For NaBr (rock salt), a minimum direct gap of 4.157 eV is wanted, within 0.008 eV. The biaxial strain in the (001) plane that gives it is found from AM05 calculations in VASP. Only the settings -3.6, -2.4, -1.2 and 0 % are available for runs.

The search is started at 0 %. The result is 4.143 eV.

Too low a value was returned by the first run. That run had been made at an extreme setting. For this reason the remaining candidates all lie on one side, and -2.4 % is taken next. The result is 4.225 eV.

Between -2.4 % and 0 %, the target is crossed. Next, -1.2 % is chosen. The result is 4.182 eV.

Between -1.2 % and 0 %, no further settings are available. The target of 4.157 eV falls between their results, but neither is within the tolerance. The closer value, 4.143 eV, is given by 0 %. By a straight line between the two results, the target would be reached at about -0.4 %.